Which of the crystals with the half-Heusler structure has the wanted minimum direct gap

The aim was to find, among 9 crystals with the half-Heusler structure, one whose minimum direct gap is 2.31 eV to within 0.05 eV, calculating candidates one after another with PBEsol0 in PySCF. The geometries used here come from earlier relaxations with PBEsol. For each candidate the mean atomic mass was known beforehand, as the table shows.

| candidate | mean atomic mass (u) |
|---|---|
| VFeSb | 76 |
| TiPtSi | 90 |
| TiPtSn | 121 |
| ZrPtSi | 105 |
| TiPtGe | 105 |
| HfPtSi | 134 |
| LiZnAs | 49 |
| LiZnN | 29 |
| LiZnP | 34 |

Among crystals with the half-Heusler structure, a higher mean atomic mass has mostly gone with a larger minimum direct gap in earlier results, and this guides which candidate to try.

The first candidate is TiPtGe, whose minimum direct gap comes out as 3.38 eV.

This is too high, so we turned to a crystal with a lower mean atomic mass: LiZnP, whose mean atomic mass is 34 u, gives 3.12 eV.

Too high, so a lower mean atomic mass was needed next. LiZnN, with a mean atomic mass of 29 u, yields 2.34 eV.

With this the target of 2.31 eV is met within the tolerance, and this crystal is the answer.